Which of 11 crystals of space group I-4m2 that contain oxygen has an effective electron mass of 0.390 mₑ, within 0.050 mₑ? The effective electron mass is calculated for one candidate at a time with PBEsol in VASP. From earlier calculations, the candidates have the following band gaps.

| candidate | band gap (eV) |
|---|---|
| LaV2InO8 | 2.33 |
| LaTi2TaO8 | 2.51 |
| HfSi2PbO8 | 1.36 |
| ZrSiGeSnO8 | 2.88 |
| NbAlSi2O8 | 3.17 |
| BaCu4PbO4 | 1.40 |
| Mg3Cd2O5 | 0.89 |
| YTaSi2O8 | 3.44 |
| ZrGeO4 | 3.07 |
| HfSiO4 | 4.05 |
| NaLu2AgO4 | 0.40 |

In earlier results for crystals of space group I-4m2 that contain oxygen, those with a larger band gap mostly showed a larger effective electron mass. Candidates are chosen with this in mind. The first calculation, of LaTi2TaO8, yields 1.051 mₑ. To lower the result, HfSi2PbO8, with a smaller band gap of 1.36 eV, is calculated next: 0.347 mₑ. This crystal is therefore the one sought, and the search ends.